Minimum direct gap of PbCO3 (Pnma) as a function of biaxial strain in the (001) plane

Target: a minimum direct gap of 4.944 eV (tolerance 0.007 eV) for PbCO3 (Pnma), adjusted through the biaxial strain in the (001) plane. Method: HSE06@PBE, GPAW. All crystal structures were relaxed beforehand with PBE. The computed settings are restricted to -1, 0, +1 and +2 %.

A first run was made at 0 %. It gives 4.852 eV. This is below the target. A single run does not show which direction to take, so a second run was made at +2 %, giving 4.942 eV. This meets the target within the tolerance, so the search terminates.